The question is at which pressure the band gap of MgZn2SnO4 (P-42m) reaches 0.687 eV, within 0.005 eV, and PBE calculations in SIESTA are used to find it. The choice is restricted to 0, 4, 8 and 12 GPa, since those are the only settings at which runs can be made.

At 4 GPa, the first result is 0.753 eV.

That is too high, and since a single run does not show which way to go, a second run was made at 12 GPa, giving 0.688 eV.

That falls within the tolerance, so no further runs are needed.